Screening crystals that contain mercury by their density of states near the Fermi level

Which of these 10 crystals that contain mercury has a density of states near the Fermi level of 0.333 states/eV per atom, within 0.020 states/eV per atom? The density of states near the Fermi level is calculated for one candidate at a time with PBEsol in VASP 6.6.1.

Here is the mean nearest-neighbour distance of each candidate, from earlier calculations.

```
candidate          mean nearest-neighbour distance (Å)
MnNi2Hg (Heusler)                                2.586
HgPbTeS (Pmm2)                                   2.747
Ag2HgGe (F-43m)                                  2.886
ZnHgO2 (I4_1/amd)                                2.098
Li4HgGeO4 (C2/m)                                 1.927
MgHg2O3 (P-3m1)                                  2.281
Hg2Ir (P4/mmm)                                   2.748
ZnHgSeO (P3m1)                                   2.234
PrCdHg2 (Heusler)                                3.118
InHg2 (I4/mmm)                                   3.149
```

We can use a trend seen before in crystals that contain mercury: a larger mean nearest-neighbour distance mostly comes with a higher density of states near the Fermi level. It points to the next candidate.

We start with Li4HgGeO4 and get 0.168 states/eV per atom. That is too low, so next is a crystal with a larger mean nearest-neighbour distance. This is ZnHgO2, at 2.098 Å, and it gives 0.139 states/eV per atom. This time the mean nearest-neighbour distance misled, and the result for ZnHgO2 moved away from the target. The search goes on. Since the result is too low, we turn to ZnHgSeO, which has a larger mean nearest-neighbour distance (2.234 Å). It gives 0.318 states/eV per atom. This is the one. No further candidates are needed.